Target: a density of 5.31 g/cm³, within 0.01 g/cm³, for BaBrF (P4/nmm). Setting varied: strain along [110] under uniaxial stress. Method: PBEsol in VASP 6.6.1. Calculations are available only at -2.4, -1.2, 0, +1.2 and +2.4 %.

At 0 %, the first run yields 5.36 g/cm³. The current value is too high, and stretching a crystal usually lowers its density. This points to +2.4 % as the next setting. It gives 5.31 g/cm³. The result lies close enough to 5.31 g/cm³, within the tolerance, and the search is complete.